The question was at which biaxial strain in the (110) plane the volume per atom of Si2Sn (I4/mmm) would reach 19.26 Å³, within 0.03 Å³. Calculations with MACE-MPA-0 in MACE were used to answer it. Calculations could be performed at -2.25, -1.5, -0.75 and 0 %, and at these settings alone.

Starting at -1.5 %, the calculation gave 19.46 Å³.

So far the result had been too high. It is known that stretching a crystal usually gives it more volume. The search therefore moved to -2.25 %, and this gave 19.28 Å³.

This lay within the tolerance of the target, and the search ended there after two runs.